Finding a target work function among films with (100) faces

The goal is a work function of 4.4 eV, within 0.1 eV. The candidates are 10 films with (100) faces. We calculate them one after the other with LDA, using GPAW. Earlier calculations provide one more number per candidate, the mean nearest-neighbour distance. See the table.

\begin{tabular}{lrrr}
\hline
candidate & crystal structure & film & mean nearest-neighbour distance (Å) \\
\hline
NiGe(100) & Pnma & 5.2 Å & 2.301 \\
W3Si4Ge2(100) & – & 12 Å, Si at the surface & 2.509 \\
MoSiGe(100) & Pmn2\_1 & 6.7 Å & 2.485 \\
Nb2AsP(100) & Imm2 & 10.0 Å & 2.469 \\
HfTiSi3Ge(100) & C2 & 6.4 Å & 2.539 \\
K2NiAs2(100) & Cmcm & 12.8 Å & 2.645 \\
NiPtGe2(100) & Pmn2\_1 & 5.3 Å & 2.346 \\
Hf2Ta3(100) & C2/m & 6.9 Å & 2.717 \\
NaZn2Ga2(100) & I4/mmm & 4.0 Å & 2.558 \\
TiNbO4(100) & P-42\_1m & 4.7 Å & 1.846 \\
\hline
\end{tabular}

This rule holds for films with (100) faces in earlier results: if the mean nearest-neighbour distance is larger, the work function is mostly smaller. It guides the search. The first candidate is MoSiGe(100). The calculation gives 4.8 eV. The result is too high. Next comes a crystal with a larger mean nearest-neighbour distance. We take NaZn2Ga2(100) (2.558 Å) and get 3.9 eV. We draw a straight line through the last two results. It points to a mean nearest-neighbour distance of about 2.517 Å. The closest remaining crystal is W3Si4Ge2(100) (2.509 Å). Its result is 4.9 eV. The value is above the target. So the next crystal should have a larger mean nearest-neighbour distance. HfTiSi3Ge(100) has 2.539 Å, and it gives 4.4 eV. The search ends here, after four runs. This is the crystal we looked for.